### Selecting among crystals that contain silver by their maximum zone-centre phonon frequencies without LO shift

I ask which of 14 crystals that contain silver has a maximum zone-centre phonon frequency without LO shift of 762.24 cm⁻¹, within 30.00 cm⁻¹, and calculate the maximum zone-centre phonon frequency without LO shift one candidate at a time with SevenNet-l3i5 in SevenNet 0.13.0. The mean atomic mass is already known for every candidate and is listed below.

| candidate | structure | mean atomic mass (u) |
|---|---|---|
| Sr2Cd5Ag5 | P-6m2 | 106.4 |
| CaAg2P2 | I4/mmm | 63.6 |
| Ag3NO4 | P-43n | 50.2 |
| Sr2AgAuO4 | C2/m | 68.0 |
| LiTa2AgO6 | R3 | 57.3 |
| CuAgSn3 | P3m1 | 105.5 |
| In4Ag | I4/mmm | 113.4 |
| Fe2Ag3Pd3 | P4mm | 94.3 |
| Hf2Ag | I4/mmm | 155.0 |
| Cu5AgPb2 | Amm2 | 105.0 |
| K5AgSe3 | P-62m | 60.0 |
| Fe2Ni3Ag3 | P4mm | 76.4 |
| GdAgPb | P6_3/mmc | 157.4 |
| AlAg | P-3m1 | 67.4 |

For crystals that contain silver, earlier results indicate that the maximum zone-centre phonon frequency without LO shift is mostly lower where the mean atomic mass is higher. This guides my choice.

I begin with CaAg2P2 and find a maximum zone-centre phonon frequency without LO shift of 367.21 cm⁻¹. Too low. A crystal with a lower mean atomic mass comes next, namely Ag3NO4 at 50.2 u, which gives 766.17 cm⁻¹. I find the target of 762.24 cm⁻¹ met by Ag3NO4, with 766.17 cm⁻¹, after two runs.